### Determination of the biaxial strain in the (001) plane that yields a target density in CuSe (Cmcm)

The question addressed here is at which biaxial strain in the (001) plane the density of CuSe (Cmcm) reaches 6.203 g/cm³, within 0.010 g/cm³. It is answered by vdW-DF-C09 calculations in SIESTA. Only the settings -1.6, -0.8, 0, +0.8 and +1.6 % are accessible to the calculations.

The initial run is made at 0 % and yields 6.063 g/cm³. The current value is too low. It is known that stretching a crystal usually lowers its density. The search therefore moves to −0.8 %, which yields 6.131 g/cm³. The straight line through the two most recent results meets the target at roughly −1.65 %. At −1.6 %, the nearest setting that can be used, the calculation gives 6.198 g/cm³. Since this is within the tolerance, the search terminates here, having required three runs.

The following table collects all runs described above, in chronological order.

| strain (%) | density (g/cm³) |
|---|---|
| 0 | 6.063 |
| −0.8 | 6.131 |
| −1.6 | 6.198 |